Calculations with WC in SIESTA are used to find the biaxial strain in the (0001) plane at which Na3Sb (P6_3/mmc) has a band gap of 0.427 eV, to within 0.004 eV. No settings other than -1.5, -0.75, 0, +0.75 and +1.5 % were considered in the runs.

Starting at 0 %, a value of 0.450 eV is obtained. The value exceeds the target, but the direction of change cannot be told from a single run. A further run at +0.75 % gives 0.427 eV. With 0.427 eV at +0.75 %, the target is reached, and the search is completed after two runs.